The aim is to find the biaxial strain in the (001) plane that gives Al5B2P7 (Imm2) an effective hole mass of 0.318 mₑ, within 0.001 mₑ. This is worked out with a series of calculations using PBE in SIESTA 5.4.2. The crystal structures were relaxed beforehand with PBEsol, a different method from the one used for these values. The choice is limited to the settings that can actually be calculated, namely -1.5, 0, +1.5 and +3 %.

At 0 %, the first calculation comes out at 0.336 mₑ. It is too high so far, but one run alone cannot tell us which way to move. A second run at +3 % gives 0.316 mₑ.

The results at 0 % and +3 % fall on either side of the target, so we try +1.5 %, between the two. It gives 0.318 mₑ. That is within the tolerance, so the search ends here after three runs.